**Picking out a crystal of wanted minimum direct gap from crystals of three elements**

Among 12 crystals of three elements, we look for a minimum direct gap of 2.15 eV within 0.04 eV. Candidates are run one after another with G0W0@PBEsol in VASP. Geometries were relaxed with PBE+D3(BJ) before the runs reported here.

The table below lists the mean atomic mass of each candidate, which is already known.

```
candidate  structure  mean atomic mass (u)
W2Te3Se         P3m1                 138.2
Hf2SnSe6       P-3m1                 105.5
TiSO           P-4m2                  32.0
Ga2TeSe          R3m                  86.5
Mg2AsI           R3m                  62.6
Hf2Se3S         P3m1                 104.3
SiPBr           Ima2                  46.3
In2SeS         P-3m1                  85.2
SnSO           P-4m2                  55.6
Ga2SeS         P-3m1                  62.6
Ga4Se3S         P3m1                  68.5
MoSeS            R3m                  69.0
```

Among crystals of three elements, a higher mean atomic mass has mostly gone with a smaller minimum direct gap in earlier results, and the search uses this as a guide. The first candidate is Hf2Se3S, with a minimum direct gap of 2.06 eV. Below target, so we choose a lower mean atomic mass. Ga2TeSe (86.5 u) gives 0.62 eV. The rule of thumb fails for Ga2TeSe, whose result moved away from the target. Mean atomic mass is not everything, so we keep going. With the result too low, we turn to TiSO, which has a lower mean atomic mass (32.0 u). Result: 2.15 eV. This crystal is the one sought, so the search ends after three runs.